Goal: the biaxial strain in the (0001) plane at which the density of AlInCO (P3m1) reaches 5.154 g/cm³, within 0.010 g/cm³. Calculations use PBEsol in SIESTA. The choice is limited to -2.4, -1.2, 0, +1.2 and +2.4 %. Runs at other settings are not possible.

The first run is at 0 %. It gives 5.083 g/cm³. The value so far is too low. It is known that stretching a crystal usually lowers its density. So the next setting is -2.4 %. It gives 5.243 g/cm³.

By a straight line through the last two results, the target lies near -1.1 %. -1.2 % is the closest setting available. It yields 5.160 g/cm³. The target was 5.154 g/cm³. This result is within the tolerance. No further runs are needed.

Below is the full list of runs, kept in the order they were made.

```
strain (%)  density (g/cm³)
0                     5.083
-2.4                  5.243
-1.2                  5.160
```